## Finding the strain along [0001] under uniaxial stress that gives TiMoSe4 (P-6m2) a chosen volume per atom

We ask at which strain along [0001] under uniaxial stress the volume per atom of TiMoSe4 (P-6m2) reaches 20.430 Å³, within 0.030 Å³, and answer with LDA calculations in CP2K 2026.2. We restrict the search to -1, 0, +1 and +2 %, since these are the only settings at which a run is possible.

Our first setting is 0 %. It gives 20.081 Å³. So far the result is too low. We know that stretching a crystal usually gives it more volume. This points us to +2 %, and the run there gives 20.430 Å³. We are now within the tolerance, so no further run is needed. The search takes two runs in total.